For CeN (rock salt), we seek the biaxial strain in the (111) plane that brings the density of states near the Fermi level to 1.357 states/eV per atom, allowing a deviation of 0.006 states/eV per atom. The values come from Elk calculations with LDA. Geometries were taken from an earlier relaxation with r2SCAN. Calculations are available at -1, -0.5, 0, +0.5 and +1 % and at no other settings.

The search opens with a run at 0 %, which gives 1.391 states/eV per atom. The value exceeds the target, but one run alone does not reveal which way the setting should change. A second run at -1 % gives 1.331 states/eV per atom. According to a straight line through the two most recent results, the target lies at about -0.57 %. Since the nearest setting available is -0.5 %, the next run is made there and gives 1.360 states/eV per atom. With this result inside the tolerance, the search stops here, having taken three runs.